Calculations with PBEsol in the unnamed code serve to determine the strain along [100] under uniaxial stress at which VNi2 (Immm) reaches a maximum zone-centre phonon frequency without LO shift of 280.95 cm⁻¹, within 0.50 cm⁻¹. The accessible settings are limited to -2, -1, 0, +1 and +2 %, and no intermediate values can be run.

The first run, at 0 %, gives 278.17 cm⁻¹. Since the value is too low and a single run gives no direction, a second run follows at -2 %, giving 283.71 cm⁻¹.

Using a straight line through the last two runs, the estimate is about -1.0 %. The nearest setting, -1 %, yields 281.24 cm⁻¹. This meets the target of 280.95 cm⁻¹ within the tolerance, and no further runs are needed after three runs.

Below, each run described above appears in the sequence in which it was performed.

```
strain (%)  max. phonon at Γ, no LO shift (cm⁻¹)
0                                         278.17
-2                                        283.71
-1                                        281.24
```